The question here is at which biaxial strain in the (001) plane the volume per atom of Na2Re2AsP (P4mm) reaches 18.79 Å³, within 0.07 Å³. We'll answer it with PBE calculations in VASP 6.6.1. We can only run it at -1.5, 0, +1.5 and +3 %, so those are the settings to pick from.

The first run, at 0 %, gives 18.91 Å³.

So far the result is too high. The physics helps here: stretching a crystal usually gives it more volume. Following that, we pick -1.5 %, which comes out at 18.58 Å³. No available setting hits the target. The results for -1.5 % and 0 %, which are next to each other, lie on either side of 18.79 Å³, but both fall outside the tolerance. The closest is 0 %, with 18.91 Å³. Linear interpolation between them gives about -0.5 %.